Exercise: at which share of C replaced by Si does the volume per atom of C (diamond) reach 5.78 Å³, within 0.70 Å³? We answer this with Tersoff calculations in LAMMPS. Consider only 0, 62.5, 87.5 and 100 %, since runs at any other setting are not possible here.

A first calculation at 87.5 % gives 16.91 Å³. This is too high. One run does not show which direction lowers the value, so a second run is made at 100 %. It gives 20.00 Å³. The line through the two most recent results meets the target at roughly 42 %. Rounded to an available setting, this is 62.5 %, giving 12.62 Å³. A straight line through the last two runs reaches the target at about 28 %. The nearest available setting is 0 %, which gives 5.67 Å³. This meets the target of 5.78 Å³ within the tolerance. The search ends after four runs.